The following question is considered: at which strain along [001] under uniaxial stress is a transverse strain of 1.13 % obtained for Ti2V2Si3Ge (Pmm2), within 0.10 %? It is answered by calculations with PBE in CP2K. The settings open to calculation are restricted to -3, -1.5, +1.5 and +3 %.

At +3 %, the first run yields −0.89 %. The value obtained so far is too low. Since a crystal that is stretched in one direction usually shrinks across it, the next run is made at +1.5 %, which gives −0.63 %. The change was in the right sense but insufficient. A run further on, at −1.5 %, follows and yields 0.54 %. From a straight line through the two most recent results, the target is expected at about −3.0 %. At −3 %, the closest setting available, 1.13 % is obtained. This value lies within the tolerance of the target, so the search is concluded after four runs.